Finding a crystal with a chosen basal-plane lattice thermal conductivity at 300 K among crystals that contain gallium

Problem: among 11 crystals that contain gallium, find one with a basal-plane lattice thermal conductivity at 300 K within 3.00 W/(m K) of 17.56 W/(m K). Method: PET-OMAD-S, in UPET, calculating one candidate after another. To guide the search, we use the mean atomic mass of each candidate, which is already available:

| candidate | mean atomic mass (u) |
|---|---|
| GaInB2N4 (I-4) | 33 |
| Al2GaSb3 (I-4m2) | 81 |
| ScGaN2 (R3m) | 36 |
| AlGa2InAs4 (P-4m2) | 73 |
| Sc2GaIn2N5 (R-3m) | 46 |
| AlGa2N3 (P3m1) | 35 |
| Al2Ga3InN6 (P-4m2) | 38 |
| AlGaSbAs (R3m) | 73 |
| Sc2GaInN4 (R-3m) | 41 |
| Ga3Os (P4_2/mnm) | 100 |
| Ga2In5N7 (R3m) | 58 |

Since earlier results for crystals that contain gallium show the basal-plane lattice thermal conductivity at 300 K mostly falling as the mean atomic mass rises, we choose candidates with this in mind.

1. We start with Al2Ga3InN6. The calculation gives 75.55 W/(m K).
2. The result is above the target. The next candidate should have a higher mean atomic mass, so we take AlGa2InAs4 (73 u) and obtain 16.18 W/(m K).

The result fits the target of 17.56 W/(m K), so this is the crystal we wanted. In all, the search took two runs.